A minimum direct gap of 9.83 eV, within 0.20 eV, is the target for a search among 11 crystals that contain aluminium. Each candidate is calculated in turn with LC-ωPBE in VASP. Before these calculations, the structures were relaxed with r2SCAN.

For every candidate, the mean atomic mass is available in advance, as listed here.

\begin{tabular}{lr}
\hline
candidate & mean atomic mass (u) \\
\hline
LiAlC (half-Heusler) & 15 \\
GaAlN2 (Pmc2\_1) & 31 \\
Al3CuAs2Se2 (P-4m2) & 57 \\
Al3AuAs2Se2 (P-4m2) & 73 \\
AlBN2 (Pmn2\_1) & 16 \\
AlN (rock salt) & 20 \\
GaAlN2 (Pmn2\_1) & 31 \\
LiAl3As2Se2 (P-4m2) & 49 \\
MgAl2Se4 (I-42m) & 56 \\
AlBN2 (Pmc2\_1) & 16 \\
Al2SbP (R3m) & 52 \\
\hline
\end{tabular}

For crystals that contain aluminium, earlier results indicate that the minimum direct gap is mostly smaller where the mean atomic mass is higher. Candidates are chosen accordingly.

The minimum direct gap of LiAl3As2Se2, taken first, comes out as 7.23 eV. With the result too low, GaAlN2 (Pmn2_1) is calculated next, as its mean atomic mass of 31 u is lower. The value obtained is 9.85 eV. This result is close enough to 9.83 eV, and the crystal is taken as the one sought. In total, two runs were made.